For WSi2 (I4/mmm), we look for the biaxial strain in the (100) plane that brings the mean nearest-neighbour distance to 2.6086 Å, within 0.0020 Å. The runs are done with MACE-MPA-0 in MACE 0.3.16. Runs can only be done at -1.5, -1, -0.5 and 0 %. Nothing in between is available.

Starting at -1 %, the calculation returns 2.5976 Å. The value so far is too low. Since stretching a crystal usually moves its atoms apart, the next run moves to -0.5 %, which gives 2.6093 Å. This lies within the tolerance, and the search ends. Interpolation puts the setting for exactly 2.6086 Å at roughly -0.530 %.